Search log for WSiC2 (R3m): which thickness of a film with (11-20) faces gives a mean nearest-neighbour distance of 1.8659 Å, with a tolerance of 0.0010 Å? Each point is an r2SCAN calculation in VASP 6.6.1. Available settings for the runs: 4.6, 6.2, 7.7 and 9.3 Å, and no others.

At 7.7 Å, the first calculation returns 1.8876 Å.

Above target so far. To find out which way to go, the next run is at 6.2 Å and gives 1.8738 Å.

Not far enough yet. Continuing to 4.6 Å yields 1.8662 Å.

Close enough to 1.8659 Å. Done after three runs.